Finding a target elastic constant C44 among crystals that contain phosphorus

Among 9 crystals that contain phosphorus, which one has an elastic constant C44 of 41 GPa (within 2 GPa)? We compute candidates singly with PET-OMAD-S in UPET.

The table below lists the volume per atom for each candidate, taken from earlier calculations.

| candidate | volume per atom (Å³) |
|---|---|
| SrRu2P2 (I4/mmm) | 17.70 |
| In2AuP3 (P3m1) | 23.61 |
| Ba2Cu2SbP (P-6m2) | 25.44 |
| Hf2Si2PI (P4mm) | 19.55 |
| AlB3P4 (P3m1) | 13.39 |
| Ru2P (antifluorite) | 13.72 |
| Ga3SbP2 (P3m1) | 22.67 |
| B2PN (P-4m2) | 8.66 |
| Al2InP2N (P3m1) | 18.56 |

For crystals that contain phosphorus, earlier results link a larger volume per atom mostly to a lower elastic constant C44. We pick candidates with this in mind.

We start with Ga3SbP2, which gives 33 GPa.

We need a smaller volume per atom and take Hf2Si2PI, with 19.55 Å³. It returns 32 GPa.

The result for Hf2Si2PI moves away from the target, against the rule of thumb, so the volume per atom is not all that counts. The search continues. Since the value is too low, we choose Al2InP2N, with a smaller volume per atom of 18.56 Å³, and obtain 34 GPa.

The value lies below the target, so the next candidate has a smaller volume per atom: SrRu2P2 at 17.70 Å³, giving 41 GPa.

With this the target 41 GPa is reached, and this crystal is our answer. The search uses four runs.